This section records a search for the biaxial strain in the (0001) plane that brings the band gap of Pb2Bi2Se5 (P-3m1) to 0.44 eV, with a tolerance of 0.01 eV. All runs use rev-vdW-DF2 in Quantum ESPRESSO 7.5. Calculations are available only at the following settings: -2, -1, 0, +1 and +2 %.

The first setting tried is 0 %, and the value there is 0.39 eV.

The value is too low. As a single run gives no direction, a second is made at +2 %, giving 0.30 eV.

The last two runs, joined by a straight line, point to about −1.1 %. The nearest setting that can be used is −1 %, giving 0.44 eV.

This value is acceptable, being within the tolerance, and the search concludes with three runs in all.

For reference, the runs described above are tabulated here in the order in which they were performed.

```
strain (%)  band gap (eV)
0                    0.39
2                    0.30
−1                   0.44
```